We search 12 iodine-doped crystals that contain tellurium for one with a change in volume per atom of 0.32 %, within 0.06 %, and calculate each candidate in turn with rVV10 in the unnamed plane-wave code.

For each candidate, we already know the distance to the site's neighbours from previous calculations. The table collects these values.

```
candidate    crystal structure                     defect  mean distance to neighbours (Å)
Hf4TaTe4S6               P-3m1  I-doped, cell of 60 atoms                           2.9670
Pt5Te2Se8                 P3m1  I-doped, cell of 60 atoms                           2.7779
GeBi2Te4                   R3m  I-doped, cell of 28 atoms                           3.2505
BiTe                     P-3m1  I-doped, cell of 36 atoms                           3.3356
VMoTe3S                   P3m1  I-doped, cell of 24 atoms                           2.7405
Bi3SbTe5Se                 R3m  I-doped, cell of 40 atoms                           3.2536
Ge4TeSeS2                   Pm  I-doped, cell of 32 atoms                           3.0568
SiTe2                CdI2 type  I-doped, cell of 54 atoms                           3.0867
SnPbTeSe2                  R3m  I-doped, cell of 35 atoms                           3.3428
Hf3Te4S2                  P3m1  I-doped, cell of 36 atoms                           2.9827
Hf3Te2                  I4/mmm  I-doped, cell of 25 atoms                           3.0580
Zr4Te3Se3S2               P3m1  I-doped, cell of 36 atoms                           3.0196
```

The choice of candidates follows earlier results for iodine-doped crystals that contain tellurium, in which those with a larger distance to the site's neighbours mostly show a larger change in volume per atom.

1. First comes I-doped BiTe, with a result of 0.95 %.
2. We need a lower result, so we take I-doped SiTe2, with a smaller distance to the site's neighbours of 3.0867 Å. The calculation gives 0.77 %.
3. This is too high, so we move to a crystal with a smaller distance to the site's neighbours: I-doped Hf4TaTe4S6, with 2.9670 Å. It gives 0.07 %.
4. Fitting a straight line to the last two results gives about 3.0097 Å for the distance to the site's neighbours. The closest candidate left is I-doped Zr4Te3Se3S2 (3.0196 Å), which yields 0.35 %.

That makes this crystal the one we want, and we stop here.